Target energy above the undeformed crystal for W (bcc): search over shear strain ε_xy

For W (bcc), the shear strain ε_xy giving an energy above the undeformed crystal of 8.8 meV/atom within 0.6 meV/atom is located by calculations with LDA in the unnamed code. Calculations are available only at the following settings: +0.29, +0.57, +0.86, +1.14, +1.43, +1.71 and +2 %.

Starting at +1.43 %, the calculation returns 5.9 meV/atom.
It is known that the energy rises as the crystal is deformed further. As the value was too low, the search moved to +1.71 %, and the result was 8.5 meV/atom.
This is within the tolerance, and the search was stopped after two runs.